The aim is to find, among 15 crystals of space group I4/mmm, one with a quasiparticle mass enhancement of 3.19, to within 0.09. Candidates are calculated one after another with PBEsol+DMFT, using w2dynamics 1.1.5 on the bands of Quantum ESPRESSO 7.5. All structures used here come from an earlier relaxation with r2SCAN. The DMFT results are for the paramagnetic state at 600 K.

Here are the maximum lasting d-shell moments of all candidates, taken from earlier calculations.

```
candidate	max. lasting moment of a d shell (μB)
Ti3Cu4	0.385
NbNi3	0.056
CoCu8	1.261
BaRu2As2	0.000
GaNi4Sn2Sb	0.086
Mn2Al	0.357
Zn3Ru	0.199
SrPd2Ge2	0.000
CuRh2	0.186
Al4CuMo	0.000
TaNi3	0.031
Nb2W	0.087
VNi3	0.250
La4Ni3O8	0.485
TaNbGe	0.104
```

In previous results for crystals of space group I4/mmm, the quasiparticle mass enhancement is mostly larger when the maximum lasting d-shell moment is larger. That trend guides which candidate to try. We start with TaNi3. Its quasiparticle mass enhancement comes out as 1.19. That is below the target, so the next candidate has a larger maximum lasting d-shell moment: CoCu8, at 1.261 μB. It gives 3.18. The result is within the tolerance. This is the crystal we were searching for.